### Lattice parameter b of In2AsP (Cm) as a function of share of In replaced by Ga

At what share of In replaced by Ga does the lattice parameter b of In2AsP (Cm) reach 4.3114 Å, within 0.0200 Å? Calculations with PBE in CP2K are used to answer this. Calculations are available only at 0, 16.7, 66.7 and 100 %.

A first calculation at 16.7 % gives 4.2464 Å.
This falls short of the target. A second run at 66.7 % is needed to find the direction, and it gives 4.0738 Å.
This step was in the wrong direction. Going to 0 %, on the opposite side, gives 4.2993 Å.
The result lies within the tolerance, so the search stops here.